## Finding the biaxial strain in the (100) plane that gives Cu2ZnSnS4 (I-42m) a target volume per atom

A volume per atom of 20.762 Å³, within 0.020 Å³, is targeted for Cu2ZnSnS4 (I-42m) by varying the biaxial strain in the (100) plane. All runs were made in VASP 6.6.1 with PBE. The available settings are limited to 0, +0.8, +1.6 and +2.4 %.

A first calculation was made at +0.8 %, giving 20.572 Å³. The value so far is too low. Since stretching a crystal usually gives it more volume, the next run uses +1.6 %, which gives 20.690 Å³.

From a straight line through the two most recent results, the target should be met near +2.09 %. The run was made at +2.4 %, the nearest possible setting, giving 20.804 Å³. No available setting reaches the target of 20.762 Å³ within tolerance. It is bracketed by the neighbouring settings +1.6 % and +2.4 %, of which +2.4 % is closer, with 20.804 Å³. From a straight line between the two results, the target would be met at about +2.11 %.